The aim is the thickness of a film with (001) faces at which Au (fcc) has a work function of 5.285 eV, within 0.010 eV. Runs with PBEsol in VASP 6.6.1 are used to find it. The available settings are limited to 4.1, 6.1, 8.2 and 10.2 Å.

The search starts at 4.1 Å, which gives 5.386 eV. With the extreme setting, the first result was too high. The search therefore continued on the one remaining side with 8.2 Å, which gave 5.190 eV. The target lies between the results at 4.1 Å and 8.2 Å, so the next run is at 6.1 Å. It gives 5.280 eV. After three runs, the setting 6.1 Å gives 5.280 eV, which meets the target of 5.285 eV.